# Mean nearest-neighbour distance of Si5PbN8 (R-3m) as a function of biaxial strain in the (0001) plane

Calculations with PBEsol in the unnamed code are used to find the biaxial strain in the (0001) plane at which Si5PbN8 (R-3m) attains a mean nearest-neighbour distance of 1.872 Å, to within 0.002 Å. Runs can be carried out at 0, +1.5, +3 and +4.5 %, and at no other setting.

At 0 %, the initial run gives 1.856 Å. The value obtained so far is too low. Since stretching a crystal usually moves its atoms apart, the next run uses +1.5 %, which gives 1.871 Å. The target of 1.872 Å is thereby met within the tolerance, and the search ends after two runs.